To find which of 14 crystals of space group R3m reaches a density of 3.81 g/cm³ (within 0.20 g/cm³), candidates were run one by one with PBEsol in Quantum ESPRESSO.

Known values of mean atomic mass for all candidates are given in the following table.

| candidate | mean atomic mass (u) |
|---|---|
| ScGaHgO4 | 54.2 |
| YB3C3 | 22.5 |
| Mg4CdS5 | 37.0 |
| V2AlC | 35.2 |
| Al2Cd3O6 | 44.3 |
| Zn3HgTe3Se | 107.3 |
| Pb2ClF3 | 84.5 |
| LiSbSeO | 55.9 |
| HgO | 108.3 |
| Ba3Mn2RhO9 | 51.3 |
| SiGe4SnN8 | 39.2 |
| In5Sb4P | 109.2 |
| Hg5Se2S3 | 125.7 |
| GaBAsN | 42.4 |

Within crystals of space group R3m, the mean atomic mass and the density have tended to rise together: those with a higher mean atomic mass mostly have a higher density. This informs the choice.

First up is Ba3Mn2RhO9, at 6.59 g/cm³. That is too high, so a crystal with a lower mean atomic mass is next: YB3C3, with a mean atomic mass of 22.5 u. It gives 3.89 g/cm³. That matches the target of 3.81 g/cm³, and the search ends after two runs.